## Search over biaxial strain in the (0001) plane for a chosen mean nearest-neighbour distance of AlN (wurtzite)

This section looks for the biaxial strain in the (0001) plane that gives AlN (wurtzite) a mean nearest-neighbour distance of 1.877 Å, within 0.001 Å. All runs use AM05 in SIESTA. Calculations are available only at -2.4, -1.6, -0.8 and 0 %.

Run 1 is at 0 % and gives 1.895 Å. A result that is too high calls for a change of setting. The change is chosen because stretching a crystal usually moves its atoms apart. −0.8 % is taken next. It yields 1.886 Å.

The straight line through the last two points gives −1.60 %. The nearest possible setting is −1.6 %. There the value is 1.877 Å. The target of 1.877 Å is reached within the tolerance. The search ends after three runs.